## The biaxial strain in the (001) plane that gives YbNiSb (half-Heusler) a chosen density

For YbNiSb (half-Heusler), the aim is to locate the biaxial strain in the (001) plane at which the density equals 8.912 g/cm³ within 0.020 g/cm³. The runs below were done with SevenNet-l3i5 in SevenNet. Calculations for this entry are available only at -1.2, 0, +1.2 and +2.4 %.

The first run, at 0 %, gives 9.052 g/cm³. Given that stretching a crystal usually lowers its density, a result that is too high calls for a move toward +1.2 %. The run there gives 8.914 g/cm³. The result lies within the allowed deviation from the target, so the search ends after two runs.